## Tuning the volume per atom of W4Te3Se5 (P3m1) through the biaxial strain in the (0001) plane

I wanted to find the biaxial strain in the (0001) plane at which W4Te3Se5 (P3m1) has a volume per atom of 21.46 Å³ (tolerance 0.05 Å³), so I ran SIESTA with LDA at several settings. Of all the settings, only -1, 0, +1 and +2 % are open to me for runs.

I started at 0 % and got 21.17 Å³.

The value so far was too low. Since stretching a crystal usually gives it more volume, I knew which side to go to, and the next run at +2 % gave 21.79 Å³.

A linear estimate from the two latest runs gives about +0.9 %. The nearest available setting is +1 %, and there the result was 21.47 Å³.

Close enough to the target, so I stopped here.

I have put all of these runs in a table below, in the order they were done.

```
strain (%)  volume per atom (Å³)
0                          21.17
2                          21.79
1                          21.47
```